The aim is a band gap of 1.56 eV, within 0.05 eV, among 15 crystals that contain selenium. Each candidate gets its own HSE06@PBE calculation in GPAW 26.7.0. Relaxation of the structures was done separately, with r2SCAN+D3(BJ), ahead of these runs.

Candidates and their known mean atomic mass:

\begin{tabular}{lrr}
\hline
candidate & structure & mean atomic mass (u) \\
\hline
ZrHf3Se8 & C2/m & 105 \\
Ga4In2Se3S3 & Cm & 70 \\
SbSeI & Pnma & 109 \\
Bi2Se3 & R-3m & 131 \\
Ga4TeSe3 & P2/m & 80 \\
HSe & P4\_12\_12 & 40 \\
BiSbSe3 & Cm & 114 \\
Ga3In5Se5S3 & Pm & 80 \\
WSeS & C2/m & 98 \\
W2TeSe2S & P3m1 & 114 \\
Ga8Te2Se3S3 & Cm & 72 \\
Sb4Se3S3 & P2\_1/m & 82 \\
Mo4Se7S & P3m1 & 81 \\
Sn2SeS3 & P-1 & 69 \\
Ga6Te4SeS & Cm & 87 \\
\hline
\end{tabular}

Within crystals that contain selenium, earlier results mostly pair a higher mean atomic mass with a smaller band gap. The selection follows this.

The search starts with Bi2Se3, whose band gap comes out at 0.75 eV. Since this falls short, a candidate with a lower mean atomic mass is chosen: ZrHf3Se8 (105 u), which returns 1.21 eV. A linear estimate from the last two results places the target near a mean atomic mass of 85 u. The closest remaining candidate is Ga6Te4SeS (87 u), which gives 1.53 eV. This is the crystal we were looking for, so the search stops here.